In this exercise, we search 14 elemental crystals for one with an elastic constant C12 of 40.4 GPa, to within 6.0 GPa. Each candidate is calculated separately with AM05 in VASP.

The following table shows the volume per atom for all candidates, known from earlier calculations.

```
candidate  structure  volume per atom (Å³)
Sb             Pm-3m                 28.72
C            diamond                  5.61
Au               fcc                 16.91
Sn               fcc                 26.36
Ca               fcc                 41.29
Ag               fcc                 16.64
In               bcc                 25.81
Rb               bcc                 91.16
Bi             Pm-3m                 33.64
Sn             Pm-3m                 27.95
Ge           diamond                 23.23
K                fcc                 74.20
Ti            P6/mmm                 16.42
Rh               fcc                 13.41
```

To choose the next candidate, we use a trend seen in earlier results for elemental crystals: those with a larger volume per atom mostly have a lower elastic constant C12. For Rh, our first candidate, the calculation gives 210.7 GPa. The value is too high, so we choose K, which has a larger volume per atom of 74.20 Å³. The calculation gives 3.2 GPa. Too low. Next is Ca, whose volume per atom is smaller, at 41.29 Å³. Its result is 15.2 GPa. That is too low, so the next candidate should have a smaller volume per atom: Bi, with 33.64 Å³. It gives 10.4 GPa. This goes against the rule of thumb: Bi takes us further from the target. Clearly the volume per atom is not the only factor, and the search goes on. Since we are below the target, we move to a smaller volume per atom and try Ge, with a volume per atom of 23.23 Å³. This gives 42.3 GPa. The result is within the tolerance, and this crystal is the one the search was after.